Among 10 crystals of space group R3m, we looked for one with a density of 7.21 g/cm³, within 0.40 g/cm³. The density was calculated with LDA in SIESTA 5.4.2, candidate by candidate. The mean atomic mass was already known for every candidate. It is listed below.

| candidate | mean atomic mass (u) |
|---|---|
| MgSiSeC | 35.8 |
| TiMoC | 51.9 |
| Ta2Co9W | 89.7 |
| Hf2Ti2N3 | 70.7 |
| Ga7As5N2 | 63.6 |
| Ga4SbAsP4 | 59.9 |
| AlGaTl2Te2Se2 | 114.8 |
| InBPN | 42.7 |
| WMoN | 97.9 |
| MgZnO2 | 30.4 |

We relied on a trend seen in crystals of space group R3m. Where the mean atomic mass was higher, the density was mostly higher too. The next candidate was picked on that basis. First came MgZnO2. Its density was 4.38 g/cm³. The result was below the target. We chose TiMoC, whose mean atomic mass was higher at 51.9 u. It gave 7.05 g/cm³. The crystal matched the target. We stopped here.